Search over strain along [100] under uniaxial stress for FeCoNi2B4 (Pm). Goal: transverse strain = −0.47 % within 0.10 %. Runs: MACE-MPA-0, MACE 0.3.16. Runs are available only at -3, -1.5, +1.5 and +3 %.

Initial setting −3 %, result 1.03 %.

Value so far is too high. Since a crystal that is stretched in one direction usually shrinks across it, the next setting is +1.5 %, which gives −0.47 %. That meets the tolerance. No further runs needed.